Here I try to find, out of 14 crystals of space group R3 that contain oxygen, one whose band gap is 0.933 eV within 0.100 eV. Each candidate is calculated separately with LDA in GPAW 26.7.0. The crystal structures had been relaxed with PBEsol before these calculations. The table gives the known mean atomic mass of each candidate.

| candidate | mean atomic mass (u) |
|---|---|
| LiHgAs3O6 | 48.03 |
| In2CdGeO6 | 51.07 |
| Fe2RuBiO6 | 51.77 |
| BaSrScBiO6 | 57.49 |
| TiZn2SnO6 | 39.33 |
| HfZn2GeO6 | 47.79 |
| Sc3GaO6 | 30.06 |
| KHgAs3O6 | 50.95 |
| Al2GaInO6 | 33.45 |
| NaLiIr2O6 | 51.04 |
| ScGaIn2O6 | 44.03 |
| Li2IrOsO6 | 49.23 |
| BaTiFe2O6 | 39.29 |
| NaHgAs3O6 | 49.49 |

In earlier results for crystals of space group R3 that contain oxygen, the band gap mostly falls as the mean atomic mass rises, so a higher mean atomic mass points to a smaller band gap. I picked candidates on that basis.

I start with Fe2RuBiO6, whose band gap comes out at 0.000 eV. Too low, so next comes LiHgAs3O6 with a lower mean atomic mass of 48.03 u, giving 1.996 eV. A straight line through the last two results puts the target at a mean atomic mass of about 50.02 u. Of the remaining candidates, NaHgAs3O6 comes nearest (49.49 u), and it gives 1.449 eV. To bring the value down, I pick In2CdGeO6, with a higher mean atomic mass (51.07 u), and get 0.945 eV. So this crystal is the one I was looking for, found after four runs.